**A search among crystals of space group P-43m that contain selenium for a chosen lattice thermal conductivity at 300 K**

My question here is which of 8 crystals of space group P-43m that contain selenium reaches a lattice thermal conductivity at 300 K of 27.6 W/(m K), with a tolerance of 0.8 W/(m K). I answered it by calculating candidates one after another with PET-OMAD-S in UPET.

From earlier calculations, the transverse speed of sound of each candidate is already known. I list these values in the following table.

| candidate | transverse speed of sound (km/s) |
|---|---|
| ZnBe3Se4 | 3.062 |
| TaCu3Se4 | 1.815 |
| Cd4Se3S | 1.629 |
| Mg3BeSe4 | 2.415 |
| MgBe3Se4 | 2.951 |
| Zn4Se3O | 2.369 |
| Zn3BeSe4 | 2.546 |
| Zn4Se3S | 2.392 |

To choose among the candidates, I rely on a trend seen in earlier results for crystals of space group P-43m that contain selenium: where the transverse speed of sound is higher, the lattice thermal conductivity at 300 K is mostly higher as well. For Mg3BeSe4, the first candidate, I obtain 14.3 W/(m K). As the value is too low, I went on to ZnBe3Se4, whose transverse speed of sound of 3.062 km/s is higher. The calculation gives 29.1 W/(m K). On a linear estimate, the target corresponds to a transverse speed of sound of about 2.996 km/s. Among the candidates not yet tried, MgBe3Se4 is closest with 2.951 km/s. Its result is 27.3 W/(m K). This crystal is the one sought, and three runs were enough to find it.